**Exercise: tuning the volume per atom of Mn3GaN (Pm-3m) through the biaxial strain in the (001) plane**

Exercise: find the biaxial strain in the (001) plane for which the volume per atom of Mn3GaN (Pm-3m) equals 9.99 Å³ to within 0.04 Å³. We use PBEsol, as implemented in Quantum ESPRESSO 7.5. Runs are possible only at the settings -3, -1.5, 0 and +1.5 %.

Step 1: run at 0 %. The value is 10.47 Å³. We have a value that is too high. It is known that stretching a crystal usually gives it more volume. That points the search toward -1.5 %. With -1.5 % we obtain 10.23 Å³.

We draw a straight line through the last two results. It meets the target near -3.0 %. We run at -3 %, the closest setting, and get 9.99 Å³. The result agrees with the target 9.99 Å³ within the tolerance. We stop after three runs.